How the biaxial strain in the (100) plane changes the density of LaCeCd3Pb3 (P-4m2)

Our task concerns LaCeCd3Pb3 (P-4m2). We look for the biaxial strain in the (100) plane at which its density is 9.290 g/cm³, within 0.010 g/cm³. The calculations use SevenNet-0 and run in SevenNet. Keep in mind that only a few settings are available. They are -2.4, -1.2, 0, +1.2 and +2.4 %.

At 0 %, the first calculation yields 9.136 g/cm³. The current value is too low. Here the physics helps, since stretching a crystal usually lowers its density. The next setting is therefore −2.4 %. It gives 9.285 g/cm³. This value lies within the tolerance. The search ends after two runs.